The goal is a density of states near the Fermi level of 0.308 states/eV per atom, to within 0.009 states/eV per atom, among 10 crystals of space group Pmm2 that contain lead. Candidates are calculated one after another with PBE in GPAW. Previous calculations provide the volume per atom for each candidate, shown in the table.

| candidate | volume per atom (Å³) |
|---|---|
| GeSn2Pb | 34.81 |
| CdAg2Pb | 22.12 |
| GeSnPb2 | 36.54 |
| TaSnPbC | 24.33 |
| ZnPbSbP | 29.07 |
| Pt4PbBi2Sb | 22.90 |
| SiSn2Pb | 33.55 |
| Ge7Pb | 26.07 |
| Ge2SnPb | 31.52 |
| SiSnPbC | 23.67 |

Guide for the choice: in earlier results for crystals of space group Pmm2 that contain lead, the density of states near the Fermi level was mostly lower where the volume per atom was larger.

1. First run: ZnPbSbP, giving 0.164 states/eV per atom.
2. Below the target. Next is CdAg2Pb, whose volume per atom is smaller at 22.12 Å³, with a result of 0.311 states/eV per atom.

The crystal fits the target 0.308 states/eV per atom. The search is finished.